To determine at which strain along [11-20] under uniaxial stress the density of MoP (WC type) comes to 7.54 g/cm³ (within 0.01 g/cm³), we performed a series of PBEsol calculations with the unnamed plane-wave code. Runs can be carried out only at -3, -2, -1 and 0 %, with no intermediate settings.

The search starts at −3 % with a result of 7.57 g/cm³.
With the current value too high, the choice of the next setting follows from the fact that stretching a crystal usually lowers its density. Accordingly, −2 % is calculated next and yields 7.54 g/cm³.
The run at −2 % gives 7.54 g/cm³ and thus meets the target, which completes the search after two runs.